Question: at which biaxial strain in the (001) plane does the density of Nb2AsP (Imm2) reach 7.39 g/cm³, within 0.01 g/cm³? Calculations with PET-OMAD-S in UPET answer it. Runs can be made only at -2.25, -1.5, -0.75 and 0 %. Settings in between cannot be run.

At -1.5 %, the first run gives 7.49 g/cm³. Because stretching a crystal usually lowers its density and the current value is too high, the next setting to try is -0.75 %. This yields 7.44 g/cm³.

Draw a straight line through the last two results. It meets the target at roughly 0.00 %. Next run: 0 %, giving 7.39 g/cm³. The tolerance is met. The search stops here.